Using LDA in the unnamed plane-wave code, we looked for the pressure at which the shortest interatomic distance of Cs2AgBiBr6 (Fm-3m) comes to 2.77 Å, allowing a deviation of 0.01 Å. Calculations are available only at -2, -1, 0, 0.3, 0.7, 1.5, 3, 5, 7.5 and 10 GPa, so the answer is limited to these settings.

The search began at 0 GPa, where the value is 2.69 Å.
Given that pressure usually brings the atoms closer together, a value that is too low points toward −1 GPa, and the run there gave 2.73 Å.
By a linear estimate from the last two results the target lies near −2.00 GPa, so the next run was at −2 GPa, the closest available, giving 2.77 Å.
That is close enough to the target, 2.77 Å, and the search stops here after three runs.